Target bulk modulus among crystals of space group R-3m

The aim is to find which of 11 crystals of space group R-3m has a bulk modulus of 149.52 GPa, within 5.00 GPa. The bulk modulus is calculated with SevenNet-0 in SevenNet 0.13.0, one candidate at a time.

From earlier calculations, the candidates have the following volumes per atom.

```
candidate,volume per atom (Å³)
Zn6As3P,20.5
Fe3Co3S8,14.8
WB3,9.3
KBiO2,18.0
YSc4N5,12.2
ScCuSe2,25.6
Al2Tl2SO3,20.0
Ti2MnNi3O8,11.0
Cs4TiGeCl12,33.1
Ti3Mo2,16.1
Zn2AlIn3O8,12.4
```

Among crystals of space group R-3m, a larger volume per atom has mostly gone with a lower bulk modulus in earlier results. The search uses this as a guide.

The bulk modulus of Cs4TiGeCl12, the first candidate, comes out as 9.15 GPa.

Since the value falls short of the target, Zn6As3P follows, with a smaller volume per atom (20.5 Å³) and a result of 62.41 GPa.

To raise the result, Zn2AlIn3O8 is chosen for its smaller volume per atom of 12.4 Å³. It gives 145.28 GPa.

This is within tolerance of the target, 149.52 GPa, so this crystal is the one sought. The search took three runs.